Locating the strain along [110] under uniaxial stress that gives YN (rock salt) a chosen density

The aim is to find the strain along [110] under uniaxial stress at which the density of YN (rock salt) reaches 5.989 g/cm³, to within 0.010 g/cm³. Calculations with PBEsol in ABINIT are used for this. Calculations are restricted to -4.5, -3, -1.5 and 0 %, with no values in between.

A first run at 0 % yields 5.968 g/cm³.

Current value: too low. As stretching a crystal usually lowers its density, the search turns to -3 %, which returns 6.076 g/cm³.

With the target bracketed by -3 % and 0 %, the next run is at -1.5 %, which gives 6.021 g/cm³.

Neither -1.5 % nor 0 %, adjacent among the available settings, lands within the tolerance of the target value, though 5.989 g/cm³ lies between their results. Closest: 0 %, giving 5.968 g/cm³. Interpolating linearly gives roughly -0.6 %.